**The elastic constant C33 of crystals of space group P-3m1 and the search for a target value**

Among 12 crystals of space group P-3m1, the one with an elastic constant C33 of 121.11 GPa, within 20.00 GPa, is sought. The elastic constant C33 is calculated for one candidate at a time, with PET-OMat-S in UPET. Values of volume per atom from earlier calculations are available for all candidates. They are shown here.

| candidate | volume per atom (Å³) |
|---|---|
| Ca3SeS2 | 24.4 |
| Sc5FeN6 | 10.8 |
| Ti4V2CN | 13.1 |
| NiPd | 13.3 |
| NbMnP2 | 14.7 |
| Mg2SnS3 | 20.3 |
| ZrAlN2 | 10.7 |
| Co5AuSn6 | 18.2 |
| Cr2TeSe | 21.4 |
| CeIn2As2 | 26.8 |
| MnCrSe2 | 18.9 |
| ZrSi2N3 | 9.5 |

The choice is guided by earlier results for crystals of space group P-3m1. In these, a larger volume per atom mostly went with a lower elastic constant C33.

The search begins with ZrAlN2. It gives 664.97 GPa.

The value is too high. The next candidate, CeIn2As2, has a larger volume per atom (26.8 Å³). For it, 78.37 GPa is obtained.

The last two results are joined by a straight line. It meets the target near a volume per atom of 25.6 Å³. So Ca3SeS2 is taken, at 24.4 Å³, and gives 94.74 GPa.

A linear estimate points to a volume per atom of about 20.5 Å³. Among the remaining crystals, Mg2SnS3 is closest (20.3 Å³). For it, 120.58 GPa is found.

This is the crystal that was looked for, and the search ends.